Biaxial strain in the (0001) plane and the density of Ta2Mo4CN5 (P3m1)

For Ta2Mo4CN5 (P3m1), the biaxial strain in the (0001) plane is varied until the density lies within 0.03 g/cm³ of 10.82 g/cm³. The density at each setting is calculated with MACE-MPA-0 in MACE 0.3.16. Runs are available only at -2, -1, 0, +1 and +2 %.

The first run, at +2 %, gives 10.69 g/cm³. Because stretching a crystal usually lowers its density, a value that is too low calls for a move toward +1 %. That run gives 10.82 g/cm³. The search is complete after two runs, since this value is within the tolerance.